The aim was to find the pressure that brings the lattice parameter a of MgGeO2 (P4mm) to 3.793 Å, within 0.004 Å. The calculations used rev-vdW-DF2 in VASP 6.6.1. No setting other than 0, 1.5, 3 and 6 GPa is accessible to the calculations.

The initial run at 0 GPa resulted in 3.840 Å.
So far the result is too high. It is known that pressure usually shortens the lattice parameters. The search therefore moves to 3 GPa. There the value is 3.793 Å.
This meets the tolerance. In total, the search required two runs.